Calculations with PBE, performed in CP2K, are used to determine the thickness of a film with (0001) faces at which Li3Bi (P6_3/mmc) attains an electron affinity of 1.987 eV, within 0.020 eV. These calculations used structures relaxed in advance with PBEsol. Runs are restricted to the settings 4.2, 8.5, 12.7 and 16.9 Å.

At 12.7 Å, the first run yields 2.306 eV. The result exceeds the target, but one run does not indicate the direction of change. A second run at 16.9 Å gives 2.408 eV. The direction of the last step was wrong. A run at 8.5 Å, on the opposite side, yields 2.114 eV. The last step went the right way but not far enough, so the next run is made further on, at 4.2 Å. It gives 1.996 eV. This result lies within the tolerance, and the search ended.